Matching a desired surface energy within a set of films with (11-20) faces

This section shows how to search a set of 11 films with (11-20) faces for a surface energy of 0.541 J/m², within 0.040 J/m². The surface energy of each candidate is calculated in turn with PBEsol in VASP 6.6.1. Earlier calculations have already given the mean nearest-neighbour distance of every candidate. These values are collected in the following table.

```
candidate	crystal structure	film	mean nearest-neighbour distance (Å)
Ag2O(11-20)	CdI2 type	7.7 Å	2.247
Y2MgC2(11-20)	P-6m2	7.5 Å	2.241
AlInCu2O4(11-20)	R-3m	6.1 Å	1.860
GeTe(11-20)	R3m	8.3 Å	2.775
Al3Ga2AsP4(11-20)	R3m	7.8 Å	2.344
Ga3Sb2P(11-20)	P3m1	8.3 Å	2.489
AlIn4AsP4(11-20)	R3m	4.1 Å	2.444
Co3Ge2(11-20)	P-6m2	3.9 Å	2.365
Y2ScAlO6(11-20)	P-6m2	7.0 Å	1.963
GaAlSb2(11-20)	R3m	6.5 Å	2.655
CdSnTeSe(11-20)	R3m	6.4 Å	2.723
```

Within films with (11-20) faces, earlier results show that the surface energy is mostly lower when the mean nearest-neighbour distance is larger. This observation guides the choice that follows.

We begin with Co3Ge2(11-20). Its surface energy comes out as 1.615 J/m². This is too high, so we next choose a crystal with a larger mean nearest-neighbour distance: GeTe(11-20), whose mean nearest-neighbour distance is 2.775 Å. It gives 0.318 J/m². The last two results define a straight line, which reaches the target at a mean nearest-neighbour distance of approximately 2.705 Å. The remaining candidate nearest to this is CdSnTeSe(11-20), with 2.723 Å, and it gives 0.280 J/m². Contrary to the rule of thumb, CdSnTeSe(11-20) moves the result away from the target. We should keep in mind that other factors besides the mean nearest-neighbour distance play a part. Since the value is too low, the next candidate should have a smaller mean nearest-neighbour distance. We take Ga3Sb2P(11-20) (2.489 Å) and find 0.519 J/m². With this result we have found the crystal we were looking for, and no further candidates need to be examined.